I looked for the biaxial strain in the (0001) plane at which ZnS (wurtzite) has a band gap of 2.83 eV, allowing 0.02 eV either way, using r2SCAN+D3(BJ) in VASP 6.6.1. All structures had first been relaxed with PBEsol, and the calculations were made on those. Please keep in mind that the runs are restricted to 0, +1, +2 and +3 %.

The first run, at +1 %, gave 2.87 eV. The result is too high, but a single run cannot indicate the direction. A second run at 0 % gave 2.89 eV. A linear estimate based on the last two runs gives about +3.0 %, so I took the nearest available setting, +3 %. It gave 2.67 eV. As the runs at +1 % and +3 % lie on either side of the target, the next run was at +2 %, between them, giving 2.77 eV. Neither +1 % nor +2 % gives a result within the tolerance, although these two settings are neighbours and their results lie on either side of 2.83 eV. Of the two, +1 % comes closest with 2.87 eV. Interpolating linearly between them would put 2.83 eV at about +1.4 %.